Sr2TaBiO6 (P4/mmm): finding the pressure that gives the wanted density

To find the pressure at which the density of Sr2TaBiO6 (P4/mmm) comes to 7.0 g/cm³, give or take 0.1 g/cm³, I did a series of SevenNet-l3i5 runs in SevenNet. The only settings available for runs are 0, 3, 6 and 12 GPa.

I began with 12 GPa and got 7.7 g/cm³. The result so far is too high. Since pressure raises the density, I moved to 3 GPa, which gives 7.2 g/cm³. By a straight line through the two latest results the target lies at about −0.6 GPa. At 0 GPa, the closest available, I get 7.0 g/cm³. This meets the target of 7.0 g/cm³ within the tolerance, and I stopped after three runs.

For reference, I have collected all of these runs below in the order I ran them.

\begin{tabular}{lr}
\hline
pressure (GPa) & density (g/cm³) \\
\hline
12 & 7.7 \\
3 & 7.2 \\
0 & 7.0 \\
\hline
\end{tabular}